**Adjusting pressure to obtain a given mean nearest-neighbour distance for NbCoCu (Imma)**

At which pressure does the mean nearest-neighbour distance of NbCoCu (Imma) reach 2.4863 Å, within 0.0020 Å? Calculations with PBEsol in the unnamed plane-wave code are used to answer this. Calculations are available at 0, 3, 6 and 12 GPa and at no other settings.

At 0 GPa, the starting point, the result is 2.4978 Å. The value so far is too high. Since pressure usually brings the atoms closer together, the next setting is 6 GPa, which gives 2.4756 Å. A linear estimate from the last two results puts the target near 3.1 GPa. The closest setting that can be used is 3 GPa, where the result is 2.4863 Å. The target of 2.4863 Å is thereby met within the tolerance, after three runs in all.